The aim is to identify, among 13 films that contain selenium, a crystal whose electron affinity is 5.1 eV within 0.1 eV. Candidates are calculated sequentially with r2SCAN+rVV10, using VASP. The calculations used structures previously relaxed with PBEsol.

The table below lists the band gap of each candidate, taken from earlier calculations.

| candidate | crystal structure | film | band gap (eV) |
|---|---|---|---|
| GaCuSeS(11-20) | P3m1 | 7.7 Å | 0.956 |
| Be3Te2Se(110) | – | 12 Å, Se at the surface | 2.020 |
| SnPb4Se5(100) | I4/mmm | 8.6 Å | 0.969 |
| Pb4Se3S(110) | P4/mmm | 9.1 Å | 0.927 |
| V2SeO4(010) | – | 12 Å, Se at the surface | 0.939 |
| CsInSe3(100) | P2_1/c | 8.0 Å | 2.198 |
| Si7Se2O12(0001) | – | 13 Å, Se at the surface | 2.896 |
| Bi2Se3(100) | Pnma | 11.7 Å | 1.233 |
| Pb4TeSe2S(100) | I4/mmm | 12.3 Å | 0.899 |
| Ge2SnSe2S(11-20) | P3m1 | 5.9 Å | 0.543 |
| SnSe2(110) | I-42d | 10.2 Å | 1.415 |
| TaSeN(001) | P2_1/c | 5.6 Å | 0.527 |
| MgZnSe2(11-20) | P3m1 | 8.2 Å | 2.964 |

Within films that contain selenium, earlier results associate a larger band gap mostly with a smaller electron affinity, which guides the choice.

MgZnSe2(11-20) is calculated first. Its electron affinity is 3.4 eV.

The result is too low. The next candidate therefore has a smaller band gap: SnPb4Se5(100), at 0.969 eV, which gives 3.6 eV.

This is below the target, so a crystal with a smaller band gap is taken next: Ge2SnSe2S(11-20), with a band gap of 0.543 eV. It gives 4.1 eV.

Since the value falls short of the target, the search moves to a smaller band gap and takes TaSeN(001) (0.527 eV). Its result is 5.3 eV.

The search ends without a match. Given the results so far and the rule that guided the search, the wanted crystal should have a band gap between 0.527 eV and 0.543 eV, yet none of the untried candidates falls in that interval. The closest result was that of TaSeN(001), at 5.3 eV.